Calculations with r2SCAN in VASP are used to search 8 crystals of space group C2/m for one with a band gap of 0.7 eV, within 0.1 eV. Only one candidate is calculated at a time. Prior to these calculations, each crystal structure was relaxed with PBE.

The following table gives the known mean atomic mass of every candidate.

| candidate | mean atomic mass (u) |
|---|---|
| ZrSiSn2O8 | 40 |
| GeBiSbTe4 | 131 |
| Li2Al3CuO6 | 21 |
| Mg2As2O7 | 28 |
| InCu7O4 | 52 |
| LaScO3 | 46 |
| InAg | 111 |
| In | 115 |

For crystals of space group C2/m, earlier results indicate that the band gap is mostly smaller where the mean atomic mass is higher. This trend is used in choosing the next candidate. For ZrSiSn2O8, taken first, the band gap comes out as 2.8 eV. This is too high, so a crystal with a higher mean atomic mass is taken next: InAg, whose mean atomic mass is 111 u. It gives 0.0 eV. Since the result falls short of the target, the next candidate should have a lower mean atomic mass. InCu7O4 is chosen (52 u), and 0.7 eV is obtained. This crystal meets the target within the tolerance, and no further candidates are examined after three runs.